Using PET-OMAD-S+D3(BJ) in UPET, we searched for the pressure giving a volume per atom of 29.7 Å³ for K2Se (antifluorite), to within 0.2 Å³. Runs were possible only at 0, 1, 2 and 4 GPa.

We started at 1 GPa, which gave 33.0 Å³. 4 GPa came next and gave 29.8 Å³. It was chosen because the value had been too high and pressure lowers the volume per atom. This was within the tolerance, and the search ended after two runs.